Among 15 crystals of space group Cm that contain oxygen, we look for a minimum direct gap of 3.087 eV. Anything within 0.100 eV will do. The minimum direct gap comes from PBEsol calculations in the unnamed code, done for one candidate after another.

Before we start, here is the formation energy of each candidate, taken from earlier calculations.

```
candidate	formation energy (eV/atom)
NbGa2SbO8	-1.96
BaZr2PbO6	-2.95
ZrHfSi2O8	-3.04
LaScTa2O8	-3.20
Al2Cd3SnO8	-1.86
AlGaIn2O6	-1.96
NbIn2SbO8	-1.84
MgZn6CdO8	-1.55
ZrTiPb2O6	-2.45
ZnSiO3	-2.05
ScGa3O6	-2.28
AlIn3O6	-1.86
Sc2SiGeO7	-2.92
NbAl2SbO8	-2.46
TaAl2SbO8	-2.51
```

Among crystals of space group Cm that contain oxygen, a higher formation energy mostly goes with a smaller minimum direct gap. This guides our choice. We start with NbIn2SbO8. The result is 2.080 eV. To bring the value up, the next candidate has a lower formation energy: ScGa3O6 (-2.28 eV/atom). The result is 2.830 eV. A linear estimate from the last two results points to a formation energy near -2.43 eV/atom. The closest remaining candidate is ZrTiPb2O6, with -2.45 eV/atom. Its result is 2.729 eV. The result for ZrTiPb2O6 moved away from the target. This goes against the rule of thumb. So the formation energy is not all that counts. We carry on. With the result below the target, the search moved to TaAl2SbO8, whose formation energy is lower at -2.51 eV/atom, and obtained 3.133 eV. We have found the crystal we were looking for. The search is over.